Identification of a crystal of prescribed band gap among crystals that contain zinc

The question is which of 10 crystals that contain zinc has a band gap of 0.793 eV, within 0.100 eV. Candidates were calculated one after another with r2SCAN using VASP 6.6.1. Prior to these calculations, the structures were relaxed with PBEsol.

The mean atomic mass of each candidate is already known and is listed below.

| candidate | mean atomic mass (u) |
|---|---|
| ZnCdSe2 (Pmc2_1) | 83.93 |
| HfTiZnPd (P4mm) | 99.54 |
| Zn3HgS4 (Pm) | 65.62 |
| ZnCoCu4Pb2Se8 (Amm2) | 89.04 |
| MgZnSn2O6 (Cm) | 42.31 |
| Zn5SeS4 (R3m) | 53.41 |
| Mg4ZnCdO6 (P1) | 30.92 |
| Zn2TeS (R3m) | 72.60 |
| ScZnGaO4 (R3m) | 34.87 |
| ZnHg3 (I4/mmm) | 166.79 |

In the search, use was made of the tendency, seen in earlier results for crystals that contain zinc, of a higher mean atomic mass to go mostly with a smaller band gap.

1. For ZnHg3, the first candidate, the calculation gave 0.000 eV.
2. This result is too low, so a candidate with a lower mean atomic mass was taken next: HfTiZnPd, with a mean atomic mass of 99.54 u. It gave 0.000 eV.
3. A crystal with a lower mean atomic mass was needed after this low value, and Zn2TeS, at 72.60 u, was calculated, giving 0.798 eV.

Since the result corresponds to the target of 0.793 eV, this crystal was taken as the one sought.